At which biaxial strain in the (10-10) plane does the density of SiO2 (P6_222) come to 2.452 g/cm³, within 0.004 g/cm³? I answered this with BKS calculations in LAMMPS 22 Jul 2025. The available settings are -2, -1, 0, +1 and +2 %. No runs are possible between or beyond these values.

The first run, at 0 %, gave 2.408 g/cm³. The value so far is too low. Since stretching a crystal usually lowers its density, I moved to -1 %, which gave 2.429 g/cm³. A straight line through the last two runs reaches the target at about -2.1 %. The nearest setting available is -2 %, and it gave 2.451 g/cm³. Since this lies within the tolerance, no further runs were needed. The search took three runs in total.

Here is the complete list of runs, in the sequence in which I made them:

```
strain (%),density (g/cm³)
0,2.408
-1,2.429
-2,2.451
```